The target is a mean nearest-neighbour distance of 2.17 Å for ScInN2 (P2/m). A deviation of up to 0.01 Å is acceptable. We change the share of Sc replaced by Al and calculate with r2SCAN in VASP. Only the following settings can be chosen for a run: 0, 33.3, 66.7 and 100 %.

The first run is at 100 %. It gives 2.13 Å. A result that is too low at the outermost setting leaves only one direction open. The subsequent run therefore used 66.7 %, for which the value was 2.17 Å. This value lies within the tolerance. The search ends after two runs.